Calculations with PBE in VASP are used to find at which share of Br replaced by Cl the band gap of PbBr2 (single layer) comes to 2.74 eV, within 0.02 eV. Calculations can be done at 0, 33.3, 50, 83.3 and 100 % only.

The first run, at 33.3 %, gives 2.84 eV. The result exceeds the target. With one point the direction is unknown, so we try 0 %, which gives 2.75 eV. The target is met within the tolerance, and the search is complete.